This search covers 10 crystals that contain antimony. It seeks an effective electron mass of 0.127 mₑ (tolerance 0.020 mₑ) and calculates it with mBJ in VASP for one candidate at a time. The structures used here were relaxed with PBE in advance.

Candidates and their band gap, known from earlier calculations:

```
candidate      structure  band gap (eV)
KSbO3                R-3           4.36
Al3InSb2P2            Cm           1.45
K2LiSb              Cmcm           1.80
Ge2BiSbSe5            Cm           0.51
LiZr2SbO6         P4/mmm           2.55
SbF3               Fm-3m           4.49
Al8Bi2SbAs5        I-42m           1.08
Al4SbAs3            Amm2           1.44
Al3SbAs2            P3m1           1.31
GaSb         zinc blende           0.51
```

The choice is guided by earlier results for crystals that contain antimony: where the band gap is larger, the effective electron mass is mostly larger as well.

1. The first candidate is SbF3. Its effective electron mass comes out at 0.661 mₑ.
2. Too high. Next comes Al3SbAs2, with a smaller band gap of 1.31 eV, giving 0.148 mₑ.
3. A straight line through the last two results puts the target at a band gap of about 1.18 eV. Of those left, Al8Bi2SbAs5 comes nearest (1.08 eV) and gives 0.137 mₑ.

The match to 0.127 mₑ identifies this crystal as the one sought. Three runs were made in all.